At which strain along [001] under uniaxial stress does the uniaxial stress of LiZnPO4 (I-4) reach -0.862 GPa, within 0.080 GPa? Calculations with PBEsol in VASP can answer this. Runs were possible at a fixed set of settings only. These were -2, -1, +1 and +2 %.

The search begins at -1 %, with a result of -0.413 GPa.
It is known that more stretching needs more tensile stress. With the value too high, the search turns to -2 %. The result there is -0.810 GPa.
The target is reached, and the search ends after two runs.